# A crystal with a chosen Fermi velocity among crystals with the bcc structure

The task in this entry is to find, among 9 crystals with the bcc structure, one whose Fermi velocity is 3.22 ×10⁵ m/s within 0.40 ×10⁵ m/s. Each candidate is calculated separately with WC in GPAW.

Earlier calculations give the following values of mean nearest-neighbour distance for the candidates.

```json
[
  {"candidate": "Nb", "mean nearest-neighbour distance (Å)": 2.834},
  {"candidate": "Na", "mean nearest-neighbour distance (Å)": 3.633},
  {"candidate": "Pb", "mean nearest-neighbour distance (Å)": 3.386},
  {"candidate": "Au", "mean nearest-neighbour distance (Å)": 2.832},
  {"candidate": "Fe", "mean nearest-neighbour distance (Å)": 2.425},
  {"candidate": "Ta", "mean nearest-neighbour distance (Å)": 2.849},
  {"candidate": "Li", "mean nearest-neighbour distance (Å)": 2.996},
  {"candidate": "Sb", "mean nearest-neighbour distance (Å)": 3.230},
  {"candidate": "Ti", "mean nearest-neighbour distance (Å)": 2.776}
]
```

Among crystals with the bcc structure, a larger mean nearest-neighbour distance has mostly gone with a higher Fermi velocity in earlier results. I let this guide which candidate to try. I start with Na and obtain 10.58 ×10⁵ m/s. Since the result lies above the target, I choose a candidate with a smaller mean nearest-neighbour distance. It is Ta (2.849 Å), and the result is 6.06 ×10⁵ m/s. The value exceeds the target. Next comes Ti, with a smaller mean nearest-neighbour distance of 2.776 Å, and it gives 3.09 ×10⁵ m/s. With this result the crystal matches the target, and I stop.